### In search of the right pressure: the density of TiS2 (R-3m)

The aim here is to find the pressure at which TiS2 (R-3m) attains a density of 3.141 g/cm³, to within 0.010 g/cm³. The answer comes from calculations with r2SCAN+D3(BJ), run in VASP. Within this study, a crystal can be computed at 0, 1, 2, 3 and 4 GPa only.

The first run, at 0 GPa, gives 2.978 g/cm³. It is well established that pressure raises the density. As the current result was too low, the setting 2 GPa was the sensible next choice, and it returned 3.136 g/cm³. With this result inside the tolerance, the search is complete after two runs.